**Volume per atom of MnFe2Ni3 (P2/m) as a function of biaxial strain in the (001) plane**

Calculations with SevenNet-l3i5 in SevenNet 0.13.0 were used to find the biaxial strain in the (001) plane that brings the volume per atom of MnFe2Ni3 (P2/m) to 11.07 Å³ within 0.02 Å³. Within this data set, the setting takes the values -2.25, -1.5, -0.75 and 0 % only.

The search starts at 0 %, with a result of 11.28 Å³. Because stretching a crystal usually gives it more volume and the present value is too high, setting -1.5 % was taken next. It gave 11.07 Å³. The deviation from the target of 11.07 Å³ is within the tolerance, and the search ends after two runs.